This search looks through 14 crystals of space group C2/m for a density of 6.0 g/cm³, within 0.3 g/cm³. I ran PBE calculations in VASP for one candidate after another. Below, each candidate is shown with its mean atomic mass, known in advance.

```
candidate  mean atomic mass (u)
Zr5SiN6                   47.35
KNa3Se2                   44.34
CrGa8W                    79.36
TiZnTl2S4                 81.28
Cu6Pt                     82.34
ZnTl2SnS4                 90.14
Co2Rh                     73.59
NaMnO2                    27.48
CrCoB8                    19.74
TiNb3O8                   37.88
MgZnO2                    30.42
Al5Co2Pt3                 83.80
Sr4ScNbS8                 53.20
Pb4SeS3                  125.49
```

Among crystals of space group C2/m, earlier results indicate that a higher mean atomic mass usually comes with a higher density. This tells me which candidate to try.

I began with Pb4SeS3, whose density I calculated as 7.5 g/cm³.

To bring the value down, I picked ZnTl2SnS4, with a lower mean atomic mass (90.14 u), and got 6.2 g/cm³.

This crystal is the one I was looking for.